A target density among crystals that contain cobalt

Which of these 10 crystals that contain cobalt has a density of 6.3 g/cm³, within 0.2 g/cm³? We find out by calculating one candidate after another with r2SCAN in VASP 6.6.1.

For each candidate we already have the mean atomic mass:

| candidate | structure | mean atomic mass (u) |
|---|---|---|
| Al3Co | Cu3Au type | 35 |
| CdCo2Ge | Heusler | 76 |
| CoNiSi4 | R-3m | 38 |
| CoW2Si3Ge3 | I4mm | 81 |
| CoSiGe | half-Heusler | 53 |
| TiAl6Co | P-6m2 | 34 |
| Al2CoNi | Heusler | 43 |
| Al2Co3Ni2Cu3 | Pm | 54 |
| TiAl2CoNi2 | Amm2 | 46 |
| FeCoNi2 | P-3m1 | 58 |

For crystals that contain cobalt, earlier results point one way: a higher mean atomic mass mostly comes with a higher density. The choice of candidate follows this.

Starting with CoNiSi4, we get a density of 5.0 g/cm³. Too low. So next a crystal with a higher mean atomic mass: Al2CoNi, whose mean atomic mass is 43 u. It gives 6.1 g/cm³. So this is the crystal we were looking for.